**FeNi (P4/mmm): density against strain along [001] under uniaxial stress**

Search over strain along [001] under uniaxial stress for FeNi (P4/mmm). Goal: density = 8.29 g/cm³ within 0.01 g/cm³. Runs: MACE-MPA-0, MACE 0.3.16. Runs are available only at 0, +1, +2 and +3 %.

First run at 0 % gives 8.35 g/cm³.

Because stretching a crystal usually lowers its density, a value that is too high calls for a step toward +2 %. Run at +2 %: 8.29 g/cm³.

This is within the tolerance around the target of 8.29 g/cm³, so the search ends here after two runs.